Matching a target density within a set of crystals of space group R3

This section searches 16 crystals of space group R3 for a density of 9.23 g/cm³ within 0.20 g/cm³. Each candidate is calculated in turn with r2SCAN in VASP.

The mean atomic mass of each candidate is already known and appears in the following table.

```
candidate   mean atomic mass (u)
Li2ZrSeO6                   28.0
ZrHf3Mo2N6                  75.2
Al9Co4Ni2                   39.7
BaSrScNbO6                  45.9
La2LuScO6                   59.4
Li2ZrSO6                    23.3
Ag6AsPS6                    67.5
Ge5Sn3                      89.9
Ge4P5N3                     40.6
TiNi4Si3                    45.9
Sc3Ga3WO12                  37.9
Li2TaNbO6                   38.4
K6NbPSe8                    61.9
YAl3O6                      26.6
Zr3Hf3AlSn                 119.4
Li2ZrTeO6                   32.9
```

Earlier results establish a rule that holds for crystals of space group R3: the mean atomic mass and the density mostly rise together. This rule steers the search.

For the first candidate, K6NbPSe8, the calculation yields 3.23 g/cm³. We continue with Zr3Hf3AlSn, whose mean atomic mass is higher at 119.4 u, because the last result is too low. This yields 9.25 g/cm³. The value lies within the tolerance, so this is the crystal in question and no further candidates need checking.